This section concerns the pressure needed for the lattice parameter a of ZrMo3N4 (P-3m1) to reach 2.8762 Å, within a tolerance of 0.0020 Å. I ran r2SCAN calculations in VASP at successive settings. Calculations can be carried out only at the following settings: 0, 3, 6, 9 and 12 GPa.

My first run used 0 GPa and gave a value of 2.9047 Å. It is known that pressure usually shortens the lattice parameters. As my value so far was too high, I moved to 6 GPa, where the calculation gave 2.8846 Å. A linear estimate from the last two runs places the target near 8.5 GPa. I therefore ran at 9 GPa, the closest setting available, and obtained 2.8751 Å. This lies within the tolerance around the target of 2.8762 Å, so I ended the search after three runs.

Below, each of the runs described above appears in the order in which I performed it.

| pressure (GPa) | a (Å) |
|---|---|
| 0 | 2.9047 |
| 6 | 2.8846 |
| 9 | 2.8751 |